We search 11 crystals that contain molybdenum for one with a mean nearest-neighbour distance of 2.6986 Å, within 0.0300 Å, and calculate each candidate in turn with r2SCAN in VASP 6.6.1.

The following table gives the mean atomic mass, known in advance, for each candidate.

```
candidate  structure  mean atomic mass (u)
IrMo       CsCl type                144.09
TaCrMo2N4      P-6m2                 60.11
W5Mo            Cmmm                169.19
TaW3Mo2         Amm2                154.06
NbMoN2      P6_3/mmc                 54.22
Co5IrWMo        Amm2                 95.83
WMo3            C2/m                117.92
VMoGe4          Cmme                 72.90
HfAl2MoO8         Cm                 38.03
Ta2CrMoP4       P3m1                 79.22
MoTe3O12        Pmmm                 41.92
```

The choice of candidates follows earlier results for crystals that contain molybdenum, in which those with a higher mean atomic mass mostly show a larger mean nearest-neighbour distance.

Our first calculation, for TaCrMo2N4, yields 2.1341 Å. Since the value is too low, we try IrMo, which has a higher mean atomic mass (144.09 u). It gives 2.7101 Å. That makes this crystal the one we want, and we stop here.